At which pressure does the lattice parameter a of MgO (rock salt) come to 4.2151 Å, within 0.0050 Å? Calculations with PBE+D3(BJ) in CP2K 2026.2 answer this. Keep in mind that calculations are possible at 0, 3, 6 and 12 GPa only.

The search begins at 0 GPa, which gives 4.2383 Å. So far the result is too high, and it is known that pressure usually shortens the lattice parameters. The search therefore continues with 6 GPa and obtains 4.1876 Å.

Drawing a straight line through the last two results gives an estimate of about 2.7 GPa. We run at 3 GPa, the nearest available setting, and get 4.2119 Å. The target of 4.2151 Å is now met within the tolerance, and the search is complete.